This section records a search among 10 crystals of three elements for one with a formation energy of -0.31 eV/atom, within 0.06 eV/atom. Each candidate was calculated in turn with SevenNet-l3i5 in SevenNet 0.13.0.

I already had the mean atomic mass for each candidate, as given below.

```json
[
  {"candidate": "Sr4P2O", "structure": "I4/mmm", "mean atomic mass (u)": 61.2},
  {"candidate": "Ni2SiGe", "structure": "Pmn2_1", "mean atomic mass (u)": 54.5},
  {"candidate": "InCuTe2", "structure": "R-3m", "mean atomic mass (u)": 108.4},
  {"candidate": "MnWB8", "structure": "P2/m", "mean atomic mass (u)": 32.5},
  {"candidate": "CoNiCu2", "structure": "Cm", "mean atomic mass (u)": 61.2},
  {"candidate": "CdNi2Si", "structure": "P6_3/mmc", "mean atomic mass (u)": 64.5},
  {"candidate": "CaZnO2", "structure": "P3m1", "mean atomic mass (u)": 34.4},
  {"candidate": "NiPd3Si8", "structure": "Cmmm", "mean atomic mass (u)": 50.2},
  {"candidate": "MnCoTe2", "structure": "Pmma", "mean atomic mass (u)": 92.3},
  {"candidate": "In4As3P", "structure": "Cmmm", "mean atomic mass (u)": 89.4}
]
```

For crystals of three elements, earlier results indicate that a higher mean atomic mass mostly goes with a higher formation energy, and I chose the candidates with this in mind.

For the first candidate, Sr4P2O, the formation energy is -1.55 eV/atom. The result lies below the target, so the next candidate was InCuTe2, with a higher mean atomic mass of 108.4 u. Its result is -0.12 eV/atom. That is too high, so I turned next to a crystal with a lower mean atomic mass: MnCoTe2, whose mean atomic mass is 92.3 u. It gives -0.02 eV/atom. Here the result for MnCoTe2 went against the rule of thumb, away from the target. Since the mean atomic mass does not settle it, the search continues. Since the result is too high, the next candidate has a lower mean atomic mass. I chose In4As3P (89.4 u), which gives -0.05 eV/atom. Too high, so I looked for a lower mean atomic mass and took CdNi2Si (64.5 u). The result is -0.29 eV/atom. I therefore take this crystal as the answer to the search, after five runs in total.